# Finding the thickness of a film with (110) faces that gives MnRhSb (half-Heusler) a chosen work function

At which thickness of a film with (110) faces does MnRhSb (half-Heusler) reach a work function of 4.391 eV, within 0.002 eV? We determine this by HSE06 calculations with the unnamed code. All structures come from a preceding relaxation carried out with r2SCAN. No settings other than 4.2, 6.4, 8.5 and 10.6 Å can be used for a run.

The starting point is 8.5 Å, with a result of 4.386 eV.

This is too low, and one point alone does not tell us which way to move. The second run, at 10.6 Å, gives 4.391 eV.

The result is within the tolerance, which completes the search. In total we made two runs.